## Going through crystals that contain aluminium to hit a chosen elastic constant C12

Out of 14 crystals that contain aluminium, which one has an elastic constant C12 of 20.65 GPa, within 5.00 GPa? We calculate elastic constant C12 one candidate at a time with PBEsol+D3 in SIESTA.

For each candidate, the mean nearest-neighbour distance is already known from earlier calculations, as shown in the table.

```
candidate          mean nearest-neighbour distance (Å)
AlN (zinc blende)                                 1.89
AlInSbP (P3m1)                                    2.49
AlAgO2 (I-42d)                                    1.92
Al2TeSe (R3m)                                     2.55
Al2SeS (R3m)                                      2.39
AlTlAsP (R3m)                                     2.44
AlAgS2 (I-42d)                                    2.32
Ga3AlAs4 (P-43m)                                  2.45
AlGa2As3 (P3m1)                                   2.45
AlP (zinc blende)                                 2.37
Al2SbAs (P3m1)                                    2.52
AlInBiP (P3m1)                                    2.51
AlGaIn2O6 (P-6m2)                                 1.97
AlCuSe2 (R-3m)                                    2.33
```

So to pick the next candidate, we lean on what earlier results show for crystals that contain aluminium: those with a larger mean nearest-neighbour distance mostly have a lower elastic constant C12.

Our first calculation is for Ga3AlAs4, and it gives 54.10 GPa. Since the result is above the target, we pick Al2TeSe with its larger mean nearest-neighbour distance of 2.55 Å. That gives 22.27 GPa. This one meets the target of 20.65 GPa within the tolerance, which makes it the crystal we were after.